Among 11 films with (11-20) faces that contain phosphorus, we look for one with a work function of 2.910 eV within 0.070 eV. PBE calculations in GPAW handle one candidate after the other.

Earlier calculations give the mean nearest-neighbour distance of each candidate, listed below.

```
candidate       crystal structure    film  mean nearest-neighbour distance (Å)
BaAl2P2(11-20)           P6_3/mmc   6.0 Å                               2.5076
CuSi2P3(11-20)               P3m1   7.5 Å                               2.2395
Ti2PBr(11-20)               P-6m2  10.1 Å                               2.4941
Nb2BP(11-20)             P6_3/mmc   5.0 Å                               2.2815
ZnSnAsP(11-20)                R3m   6.2 Å                               2.4648
BeGeAsP(11-20)                R3m   5.7 Å                               2.2353
ZnSiAsP(11-20)                R3m   9.7 Å                               2.3314
TaNbP2(11-20)               P-6m2   6.6 Å                               2.4831
Ca2P(11-20)                  R-3m  18.7 Å                               2.7968
TaP(11-20)                WC type   8.3 Å                               2.4979
ScAl2P3(11-20)              P-6m2   5.4 Å                               2.4394
```

Among films with (11-20) faces that contain phosphorus, a larger mean nearest-neighbour distance mostly goes with a smaller work function, according to earlier results. The search uses this to pick candidates. The first candidate is BaAl2P2(11-20), with a work function of 3.302 eV. Since the value is too high, we move to a larger mean nearest-neighbour distance and calculate Ca2P(11-20) (2.7968 Å), which yields 2.944 eV. This crystal meets the target, and the search ends.